This problem asks for the biaxial strain in the (001) plane that brings the in-plane stress of MgAuSb (half-Heusler) to -0.69 GPa, within 0.20 GPa. Each run is a PBEsol calculation in SIESTA 5.4.2. Only the settings -2, -1, +1 and +2 % are available for the runs.

Starting at +1 %, the calculation gives 0.79 GPa. The result so far is too high, and since more stretching needs more tensile stress, the setting -1 % is the appropriate next step. It gives -0.82 GPa.

The target is thus met within the tolerance, and the search concludes after two runs. If interpolated between the runs, the setting for exactly -0.69 GPa is about -0.84 %.